I now ask what pressure brings the minimum direct gap of SrCd3F8 (Pm-3m) to 3.60 eV, allowing a tolerance of 0.01 eV. To find out, I carried out a series of LDA (VWN) calculations in FLEUR. The geometries come from an earlier relaxation with PBEsol. Calculations are available only at the following settings: 0, 2, 4, 6 and 8 GPa.

I started the search at 0 GPa, where the value comes out as 3.34 eV. I began at one end of the range of settings, and the result there was too low. All remaining candidates lie on the opposite side, so the second run uses 2 GPa. It gives 3.41 eV.

From the last two runs, a linear estimate puts the target at roughly 7.4 GPa. At 8 GPa, the nearest available setting, the result is 3.60 eV. This lies within the tolerance of the target, so I end the search here, after three runs.

Every run mentioned above is listed in the next table, in the sequence in which I carried them out.

| pressure (GPa) | minimum direct gap (eV) |
|---|---|
| 0 | 3.34 |
| 2 | 3.41 |
| 8 | 3.60 |